### Screening crystals that contain fluorine for minimum direct gap

Calculations with AM05 in ABINIT 10.8.3, done one candidate at a time, are used to find which of 8 crystals that contain fluorine has a minimum direct gap of 2.687 eV within 0.200 eV. Earlier calculations give the volume per atom of each candidate, as listed below.

| candidate | structure | volume per atom (Å³) |
|---|---|---|
| KBaF3 | cubic perovskite | 20.37 |
| ScF3 | ReO3 type | 16.46 |
| BaAgF3 | cubic perovskite | 18.46 |
| CdF2 | fluorite | 13.17 |
| BaNaF3 | cubic perovskite | 15.14 |
| PbF2 | fluorite | 17.38 |
| SnF2 | fluorite | 16.51 |
| BaLiF3 | cubic perovskite | 12.72 |

In earlier results for crystals that contain fluorine, crystals whose volume per atom is larger mostly had a smaller minimum direct gap. The search follows this rule within the family. BaLiF3 comes first. Its minimum direct gap is 6.642 eV. With the result too high, BaAgF3 is chosen for its larger volume per atom of 18.46 Å³. It returns 2.070 eV. Joining the two latest results by a straight line points to a volume per atom of roughly 17.69 Å³. PbF2, with 17.38 Å³, is nearest among those left and yields 4.550 eV. Results so far, together with the search rule, put the volume per atom of the sought crystal between 17.38 Å³ and 18.46 Å³. Among the untried candidates, none lies in this range, so the search stops here after three runs. The closest value, 2.070 eV, was that of BaAgF3.